Screening crystals with the half-Heusler structure that contain antimony for volume per atom

Which of 8 crystals with the half-Heusler structure that contain antimony has a volume per atom of 20.09 Å³, within 0.20 Å³? The volume per atom is calculated with LDA in GPAW, one candidate at a time.

For each candidate, the mean atomic mass is known in advance:

```
candidate  mean atomic mass (u)
TiIrSb                   120.62
MgCuSb                    69.87
TiRhSb                    90.85
TiCoSb                    76.19
ZnNiSb                    81.94
ZrIrSb                   135.07
HfIrSb                   164.16
TaRuSb                   134.59
```

Earlier results for crystals with the half-Heusler structure that contain antimony show that those with a higher mean atomic mass mostly have a larger volume per atom. This trend guided the choice of candidates.

The first candidate is MgCuSb, with a volume per atom of 18.78 Å³.

The target lies above this value, so TiRhSb, at a higher mean atomic mass of 90.85 u, is calculated next: 18.20 Å³.

Against expectation, TiRhSb gives a value further from the target. The mean atomic mass is not the whole story, and further candidates follow. With the value too low, the next candidate is TaRuSb, with a higher mean atomic mass (134.59 u). It yields 18.68 Å³.

With the value too low, the next candidate is HfIrSb, with a higher mean atomic mass (164.16 u). It yields 19.99 Å³.

The search ends with this crystal, which meets the target of 20.09 Å³ after four runs.